# Tuning the mean nearest-neighbour distance of Ga2PN (Pm) by biaxial strain in the (100) plane

For Ga2PN (Pm), the biaxial strain in the (100) plane is varied until the mean nearest-neighbour distance is 2.0674 Å within 0.0020 Å. All runs use MACE-MPA-0+D3(BJ) in MACE. The settings open to calculation are -2, -1, 0, +1 and +2 %, and no others.

At 0 % the result is 2.0743 Å. The current value is too high. It is known that stretching a crystal usually moves its atoms apart. The next setting is therefore -2 %, giving 2.0586 Å. A linear estimate through the last two results gives about -0.9 %. Nearest available is -1 %: 2.0665 Å. That is close enough to the target, so the search stops here.